## Finding the share of Hf replaced by Ti that gives Hf (fcc) the wanted lattice parameter a

We want to find the share of Hf replaced by Ti that brings the lattice parameter a of Hf (fcc) to 4.0909 Å, within 0.0200 Å. The lattice parameter a is calculated with PBEsol, using VASP. Only the settings 0, 25, 50, 75 and 100 % can be used for the calculations.

A first run at 0 % gives 4.4098 Å.

The starting setting sat at the edge of what is available, and the value it produced is too high. That leaves only settings on one side. Running 25 % next gives 4.3275 Å.

Drawing a straight line through the last two results gives about 97 % for the target. The closest setting that can be run is 100 %. It gives 4.0473 Å.

The results at 25 % and 100 % bracket the target. A run at 75 %, between them, gives 4.1458 Å.

The search ends without a setting inside the tolerance. Settings 75 % and 100 % are neighbours, and their results bracket 4.0909 Å without either falling within range. Of the two, 100 % comes closest with 4.0473 Å. Interpolating linearly between them puts the target at about 89 %.